AgAuSn (I4/mmm): transverse strain controlled by strain along [110] under uniaxial stress

Target: a transverse strain of 0.56 % ± 0.10 % for AgAuSn (I4/mmm). Setting varied: strain along [110] under uniaxial stress. Method: PBEsol, run in the unnamed code. Only the settings -3, -1.5, +1.5 and +3 % are available for runs.

At −3 % the first run gives 1.14 %. So far the value is too high, and a crystal that is stretched in one direction usually shrinks across it. Hence the next run uses −1.5 %. Result: 0.61 %. The result is close enough to 0.56 %, and the search is complete after two runs.